We look for the biaxial strain in the (100) plane that gives GeO2 (rutile) a minimum direct gap of 1.383 eV, within 0.030 eV. Each run is a PBEsol calculation in Quantum ESPRESSO. Runs were possible at a fixed set of settings only. These were -1, 0, +1 and +2 %.

The first run is at +1 %. It gives 1.429 eV. The result is above the target. We need a second point to learn the direction. At +2 %, we get 1.301 eV. The search ends without a match. The target of 1.383 eV lies between the results for +1 % and +2 %, two neighbouring settings. Neither result is within the tolerance. The closest is +1 %, with 1.429 eV. A straight line between the two results reaches the target at about +1.4 %.